Finding the biaxial strain in the (001) plane that gives PtSi (Pnma) a chosen mean nearest-neighbour distance

The biaxial strain in the (001) plane is varied until the mean nearest-neighbour distance of PtSi (Pnma), calculated with PBEsol in VASP, lies within 0.0020 Å of 2.4041 Å. Calculations are available only at -4.5, -3, -1.5 and 0 %.

The first run, at -3 %, gives 2.4091 Å.

So far the result is too high, and stretching a crystal usually moves its atoms apart. The search therefore continues with -4.5 %, giving 2.3993 Å. The search ends without a match. Settings -4.5 % and -3 % are neighbours whose results enclose 2.4041 Å, yet both miss the tolerance. The best available is -4.5 % (2.3993 Å), and interpolating between the two gives about -3.8 %.